This brief seeks the biaxial strain in the (001) plane that brings the density of TaW2 (Fmmm) to 18.127 g/cm³ within 0.010 g/cm³, using SevenNet-0 in SevenNet. No settings other than -0.75, 0, +0.75 and +1.5 % are available for calculation.

The search starts at 0 %, which gives 18.060 g/cm³. So far the value is too low. It is known that stretching a crystal usually lowers its density. Accordingly, −0.75 % is tried next and gives 18.130 g/cm³. That is close enough to 18.127 g/cm³, and the search finishes here. Between the runs, exactly 18.127 g/cm³ corresponds to about −0.718 % by interpolation.